## Finding a target band gap among crystals of space group C2/m

We search among 11 crystals of space group C2/m for one whose band gap equals 3.32 eV to within 0.10 eV. Each candidate is calculated in turn, using PBE in the unnamed plane-wave code. Before the search begins, it helps to recall the mean nearest-neighbour distance of each candidate, which earlier calculations have already provided. These values are given in the following table.

```
candidate   mean nearest-neighbour distance (Å)
ZrTiZn2O6                                1.9572
K2MgSnF6                                 2.2844
Al5NiCu4                                 2.4544
MgSnO3                                   2.0230
Nb3CN2                                   2.1938
ZrZnO3                                   2.0044
Sc4Al3InN8                               2.1285
Si3C                                     2.0177
HfW3O8                                   1.9982
Ta2O5                                    1.8837
Y2Si2O7                                  1.7552
```

Earlier results for crystals of space group C2/m show that those with a larger mean nearest-neighbour distance mostly have a smaller band gap. This trend guides the choice of which candidate to try next. For the first candidate, K2MgSnF6, the band gap is found to be 3.06 eV. Being below the target, the result points toward a smaller mean nearest-neighbour distance, so we calculate Nb3CN2 (2.1938 Å) and find 0.00 eV. The result for Nb3CN2 moved away from the target, against the rule of thumb, so the mean nearest-neighbour distance is clearly not all that counts. The search continues nonetheless. Because the last value is too low, the next candidate should have a smaller mean nearest-neighbour distance. Ta2O5, at 1.8837 Å, is chosen and yields 3.25 eV. With that, the search is over, since this crystal matches the target within the tolerance after three runs.